Here is a search problem. For ScAl2Ga3N6 (Cm), at which share of Ga replaced by In does the band gap come to 1.633 eV within 0.080 eV? The runs use rSCAN in GPAW. The structures used here were relaxed beforehand with r2SCAN. For this exercise, a calculation can be done at 0, 33.3, 66.7 and 100 %, but not in between or beyond these values.

We start at 0 %. The result is 3.313 eV.

We began at one end of the range and got a value above the target. The search can only continue in one direction now. Trying 66.7 % gives 2.033 eV.

From the last two results, a straight line suggests about 88 %. So we try 100 %, the nearest available setting. The result is 1.661 eV.

The result falls within the tolerance, so the search is finished after three runs.